Target: a minimum direct gap of 1.480 eV for MgZnSe2 (P3m1), within 0.006 eV. I vary the biaxial strain in the (0001) plane and calculate with LDA, using ABINIT 10.8.3. Structural relaxation was done separately, with PBEsol. I have no settings other than -1.6, -0.8, 0, +0.8 and +1.6 % to work with.

I start at 0 %. It gives 1.454 eV. Below the target. To find the direction, I add a run at -1.6 %. It gives 1.493 eV.

Drawing a straight line through the last two results, I expect the target at about -1.07 %. At -0.8 %, the nearest setting, the result is 1.477 eV. -0.8 % meets the target with 1.477 eV. I needed three runs.